The question was at which biaxial strain in the (001) plane the in-plane stress of HfSiO4 (I4_1/amd) reached -13.916 GPa, within 1.000 GPa. I answered it with calculations using r2SCAN in the unnamed code. Runs were possible at -3, -1.5, +1.5 and +3 % and at no other settings.

Starting at -1.5 %, I got -6.765 GPa. With the result too high, I used the fact that more stretching needs more tensile stress to pick the side of the next step. -3 % gave -14.410 GPa. That was within the tolerance of the target, so the search stopped there.